Matching a target elastic constant C12 within a set of crystals of space group P6_3/mmc

The 8 candidates are crystals of space group P6_3/mmc, and the aim is an elastic constant C12 of 107.1 GPa within 3.0 GPa. Calculations use optB88-vdW in SIESTA, one candidate per run. The candidates and their mean nearest-neighbour distance, taken from earlier calculations:

```
candidate  mean nearest-neighbour distance (Å)
WSe2                                      2.57
NaNbSe2                                   2.73
BP                                        1.88
RbZnCl3                                   2.69
WTe2                                      2.77
NaNbO2                                    2.21
GaP                                       2.28
MoTe2                                     2.77
```

Earlier results for crystals of space group P6_3/mmc show that those with a larger mean nearest-neighbour distance mostly have a lower elastic constant C12. This was used to guide the choice. A first calculation, for NaNbSe2, gives 42.6 GPa. To bring the result up, NaNbO2 is calculated next, with a smaller mean nearest-neighbour distance of 2.21 Å. It gives 107.6 GPa. NaNbO2 meets the target of 107.1 GPa with 107.6 GPa, after two runs.